## Biaxial strain in the (0001) plane required for a target in-plane stress in WMo3N4 (P-3m1)

The aim is to find the biaxial strain in the (0001) plane at which WMo3N4 (P-3m1) has an in-plane stress of 8.4 GPa, to within 2.0 GPa. Calculations were performed with PBEsol using SIESTA. Results exist for the settings -2, -1, +1 and +2 % only. Intermediate settings were not computed.

At -1 %, the initial calculation yields -7.8 GPa. As more stretching needs more tensile stress, and the value obtained so far was too low, the search continued with +1 %. The result was 7.3 GPa. With this result the target of 8.4 GPa is met within the tolerance, and the search ends.